This section seeks the biaxial strain in the (0001) plane for which GaInN2 (R-3m) attains an elastic constant C13 of 121 GPa, allowing a deviation of 1 GPa. The elastic constant C13 is calculated with PBEsol using Quantum ESPRESSO 7.5. Runs were possible at -3, -2, -1 and 0 % only, and the discussion below is confined to these settings.

The search begins at 0 %, where the result is 97 GPa. The value obtained at the extreme setting used first is too low. This leaves only the settings on one side to be examined, beginning with -2 %, for which the calculation gives 113 GPa. Linear estimation from the two latest runs suggests a setting of about -3.0 %. The nearest available choice, -3 %, is calculated next and yields 121 GPa. With this result, the target of 121 GPa is met within the tolerance, and the search concludes after three runs.